## Density of crystals that contain hydrogen: screening for a target value

A crystal with a density of 6.1 g/cm³ (tolerance 0.2 g/cm³) is sought among 10 crystals that contain hydrogen. Each candidate is calculated in turn, using PBE in VASP. Candidates and their mean atomic masses, known in advance:

```
candidate    structure  mean atomic mass (u)
LiH          rock salt                   4.0
Hf2H3            Pm-3m                  72.0
InH               R-3m                  57.9
In2TeH2         I4/mmm                  71.9
TiH6            P6/mmm                   7.7
Na3H2             R-3m                  14.2
CsH6                P1                  19.9
Cs2H            P6/mmm                  88.9
LaH        zinc blende                  70.0
MoH2       cubic Laves                  32.7
```

The selection was guided by earlier results for crystals that contain hydrogen, according to which those with a higher mean atomic mass mostly have a higher density. LiH is calculated first: 0.8 g/cm³. Since the result is too low, InH follows, its mean atomic mass being higher at 57.9 u. It gives 6.0 g/cm³. This crystal is the one sought, and the search ends here.